To find the pressure that brings the minimum direct gap of Nb2Pd3Se8 (Pbam) to 0.285 eV (within 0.010 eV), a series of PBE calculations was run in VASP 6.6.1. Prior to the calculations, each structure was relaxed with PBEsol. Only the following settings can be checked: 0, 1.5, 3 and 6 GPa.

First, at 0 GPa: 0.569 eV. Too high at the extreme setting means every candidate left lies on one side of it. The next run uses 3 GPa and returns 0.409 eV.

From the last two points, a linear estimate places the target at about 5.3 GPa. The run at 6 GPa, the closest setting, returns 0.290 eV. The result meets the target (0.285 eV) within tolerance. Search complete.